We search 11 crystals that contain sulfur for a degree of spin polarisation near the Fermi level of 43.1 %, within 3.0 %. Each candidate needs its own calculation. These use PBEsol in FLEUR. These calculations start from structures relaxed with PBE. The following table gives the known mean atomic mass of every candidate.

| candidate | structure | mean atomic mass (u) |
|---|---|---|
| TbS | rock salt | 95.5 |
| CaNiSO | Pmmm | 36.7 |
| HoS | rock salt | 98.5 |
| TiS | zinc blende | 40.0 |
| ErS | NiAs type | 99.7 |
| NdS | rock salt | 88.2 |
| TiCrS2 | P-3m1 | 41.0 |
| ErS | rock salt | 99.7 |
| VSi2BiS2 | P4mm | 63.4 |
| VTl2CS | P-6m2 | 100.8 |
| V2SeS | P-6m2 | 53.2 |

Earlier data on crystals that contain sulfur help here. In these, the degree of spin polarisation near the Fermi level is mostly higher where the mean atomic mass is higher. This tells us which candidate to try. The first candidate is ErS (rock salt). Its degree of spin polarisation near the Fermi level comes out as 97.6 %. The result is above the target. The next candidate should have a lower mean atomic mass. We take VSi2BiS2, whose mean atomic mass is 63.4 u. It gives 41.1 %. The value agrees with 43.1 % within the tolerance. So this crystal is the one we wanted.